Searching crystals that contain indium for a wanted minimum direct gap

The task is to find which of 11 crystals that contain indium has a minimum direct gap of 1.91 eV, within 0.08 eV. For this, the minimum direct gap of one candidate after another is calculated with r2SCAN, using the unnamed plane-wave code.

Earlier calculations have provided the volume per atom of all candidates. They are collected in the following table.

| candidate | structure | volume per atom (Å³) |
|---|---|---|
| Sc2Ga3InN6 | Cm | 11.181 |
| NbInO4 | Cmmm | 12.356 |
| In2ICl | P4/mmm | 38.347 |
| Ga3InAs2P2 | P3m1 | 22.823 |
| GaIn3As2P2 | R3m | 25.677 |
| GaIn6P7 | R3m | 24.979 |
| Al3InSb3As | R3m | 29.015 |
| AlIn2N3 | P6_3mc | 13.829 |
| ScZn3InO6 | R3m | 12.393 |
| InBO3 | R-3c | 10.494 |
| YGaIn2O6 | P-6m2 | 13.106 |

Among crystals that contain indium, a larger volume per atom has mostly been found together with a smaller minimum direct gap in earlier results. The search is guided by this rule.

The search is started with Al3InSb3As. Its minimum direct gap comes out as 1.10 eV.

The value is too low. The next candidate is therefore Ga3InAs2P2, whose volume per atom of 22.823 Å³ is smaller, and 0.56 eV is found for it.

The rule of thumb does not hold for Ga3InAs2P2: its result has moved away from the target. Other factors besides volume per atom must play a part, and the search is continued. A smaller volume per atom should bring the value up, so Sc2Ga3InN6 is chosen, with 11.181 Å³. Its result is 1.89 eV.

This result lies within the tolerance, and the search among the crystals is stopped here after three runs.